For Hf2TiWO8 (Cmm2), the strain along [001] under uniaxial stress is sought at which a mean nearest-neighbour distance of 2.024 Å is obtained, with a tolerance of 0.001 Å. All runs were carried out with PET-OMat-S in UPET. Only the settings -3.6, -2.4, -1.2 and 0 % could be sampled in the runs.

The initial run is performed at 0 % and gives 2.029 Å.
Because stretching a crystal usually moves its atoms apart, and the current value is too high, the search was moved to -2.4 %. There, 2.023 Å was obtained.
This result meets the target within the tolerance. The search was accordingly concluded, two runs having been made in all.
An interpolation between the runs places the exact value of 2.024 Å at about -2.00 %.